# Identification among crystals of space group I-4 of a crystal with a given band gap

This entry records the search for a crystal, among 11 crystals of space group I-4, with a band gap of 2.668 eV, within 0.400 eV. The band gap is calculated with GLLB-SC in GPAW, one candidate at a time. The structural parameters on which these values rest were obtained in an earlier relaxation with PBE. The mean atomic mass of each candidate is already known and is listed below.

```
candidate  mean atomic mass (u)
ZrHfGe2O8                    45
GaPO4                        27
Si9C                         26
AlGaAu2S4                    77
AlPO4                        20
BPO4                         18
BeSO4                        18
Ga2HgS4                      67
ZrHfSi2O8                    38
Si5GeN8                      23
Si9Pb                        46
```

For crystals of space group I-4, previous results show a tendency for the band gap to be smaller where the mean atomic mass is higher. This is used to guide the search.

Calculated first, AlPO4 gives a band gap of 10.150 eV.

With the value too high, Ga2HgS4 is chosen next for its higher mean atomic mass of 67 u. The calculation returns 2.788 eV.

This lies within the tolerance around the target of 2.668 eV, so this crystal is the one sought. The search required two runs.